# Which share of Ge replaced by Si gives ZnGeP2 (P-4m2) the required volume per atom

We search for the share of Ge replaced by Si that brings the volume per atom of ZnGeP2 (P-4m2) to 18.648 Å³ within 0.050 Å³, using PBEsol in the unnamed plane-wave code. We can run calculations only at 0, 33.3, 66.7 and 100 %.

We start at 66.7 % and obtain 18.995 Å³. That is too high, and one run does not show which way to go, so the second run uses 33.3 %. It gives 19.328 Å³.

The direction is wrong. A run on the other side, at 100 %, yields 18.668 Å³. This is close enough to 18.648 Å³ to meet the tolerance, so no further runs follow.